## Search over biaxial strain in the (010) plane for a prescribed mean nearest-neighbour distance of ZrTiPt2Si4 (Pm)

At which biaxial strain in the (010) plane does the mean nearest-neighbour distance of ZrTiPt2Si4 (Pm) come to 2.579 Å within 0.001 Å? This was determined from a series of PBE calculations performed with Quantum ESPRESSO. Runs are available at -1.5, -0.75, 0, +0.75 and +1.5 % and at no other settings.

At 0 %, the calculated value is 2.574 Å. The value is too low. A further run at −0.75 % was needed to determine the direction of the trend, and gives 2.577 Å. A straight line through the last two runs reaches the target at about −1.25 %. The nearest available setting is −1.5 %, which gives 2.579 Å. As this falls within the tolerance, the search stops, having taken three runs in total.